The aim is to find the strain along [010] under uniaxial stress at which the volume per atom of HfPbS3 (Pnma) reaches 24.68 Å³, within 0.01 Å³. This is determined with SevenNet-l3i5 calculations in SevenNet 0.13.0. Runs are available at -1.5, -1, -0.5 and 0 % and at no intermediate or further settings.

At 0 %, the first calculation gives 24.78 Å³. So far the result is too high. From physics, stretching a crystal usually gives it more volume. Accordingly, −0.5 % was run next, and it gave 24.73 Å³. A linear estimate based on the last two runs gives −1.00 %. This is rounded to the nearest available setting, −1 %, which gives 24.68 Å³. The result is within the tolerance, which ends the search. In total, three runs were needed.